# Which of the crystals that contain tin has the wanted minimum direct gap

From 11 crystals that contain tin, find one with a minimum direct gap of 0.400 eV, to within 0.100 eV. Candidates are calculated singly with HSE03 in the unnamed plane-wave code. All structures come from an earlier relaxation with PBE, a different method. Already available for every candidate is its mean atomic mass:

| candidate | mean atomic mass (u) |
|---|---|
| SnC (R3m) | 65.36 |
| SnSiO4 (I-4) | 35.13 |
| MgCd2SnO4 (P4mm) | 53.98 |
| ZrSn3S8 (R-3m) | 58.65 |
| Sr2TiSnO6 (Pmm2) | 43.78 |
| HfTiNi2Sn2 (Pmn2_1) | 96.86 |
| Sr2ZrSnO6 (I4/m) | 48.12 |
| Sr2TiSnO6 (I4/m) | 43.78 |
| Zr3Sn3N8 (Imm2) | 52.99 |
| ZrTiSn2O6 (Pmm2) | 47.25 |
| SnC (zinc blende) | 65.36 |

To choose the next candidate, use the trend seen earlier for crystals that contain tin: those with a higher mean atomic mass mostly have a smaller minimum direct gap.

1. First comes Sr2TiSnO6 (Pmm2). Its minimum direct gap is 4.345 eV.
2. That is too high, so a crystal with a higher mean atomic mass comes next: HfTiNi2Sn2, with a mean atomic mass of 96.86 u. It gives 0.414 eV.

Match found. The search is complete after two runs.